We searched for the biaxial strain in the (001) plane at which Al6CoNiRu4 (Cmmm) had a volume per atom of 12.927 Å³, allowing a deviation of 0.030 Å³. All runs used MACE-MPA-0 in MACE. We could only run calculations at -1, 0, +1 and +2 %, so we limited the search to these settings.

At 0 %, the first calculation gave 13.073 Å³. We were too high at this stage. Since stretching a crystal usually gives it more volume, we moved to -1 %, on the side that should correct this. That run gave 12.918 Å³. That was close enough, and the search ended here. Between the runs, an interpolation gave about -0.94 % as the setting for exactly 12.927 Å³.